The aim was a lattice parameter a of 5.079 Å for Nb3Si (Pm-3n), with a tolerance of 0.003 Å, reached by varying the pressure. All runs were done in VASP 6.6.1 at the r2SCAN level. Runs were available for 0, 2, 4, 6 and 8 GPa, and only for these.

The run at 0 GPa came first and yielded 5.095 Å.

The value so far was too high. Because pressure usually shortens the lattice parameters, the next run used 2 GPa, which gave 5.077 Å.

With this the target of 5.079 Å was met within the tolerance, and the search stopped.